Matching a set band gap within crystals that contain hafnium

Candidates: 11 crystals that contain hafnium. Target: a band gap of 2.19 eV, within 0.20 eV. Method r2SCAN, code VASP, one candidate per run.

The following table gives the known mean atomic mass of every candidate.

| candidate | mean atomic mass (u) |
|---|---|
| HfMo2N3 (C2/m) | 69 |
| HfTiSi3Ge (Cm) | 64 |
| HfTi2MoSi4 (Pmm2) | 60 |
| ZrHfNbAlO8 (I-4) | 43 |
| Sr2HfPbO6 (I4/m) | 66 |
| SrCaHf2O6 (Amm2) | 58 |
| HfSi2CO8 (P3) | 31 |
| K4HfCS6 (Imm2) | 45 |
| HfSi2SnO8 (Fmm2) | 40 |
| Zr4Hf2C3N3 (Cm) | 67 |
| ZrHfH4 (Imma) | 46 |

In earlier results for crystals that contain hafnium, the band gap is mostly smaller when the mean atomic mass is higher. This is used to choose the next candidate. For ZrHfH4, the first candidate, the band gap comes out as 0.00 eV. To bring the value up, HfSi2CO8 is taken next, with a lower mean atomic mass of 31 u. It gives 5.39 eV. Linear estimate: mean atomic mass about 40 u. Nearest remaining candidate: HfSi2SnO8, at 40 u. Result: 4.12 eV. This is too high, so the next candidate has a higher mean atomic mass: K4HfCS6, with 45 u. It gives 2.21 eV. This is the crystal sought, and the search ends.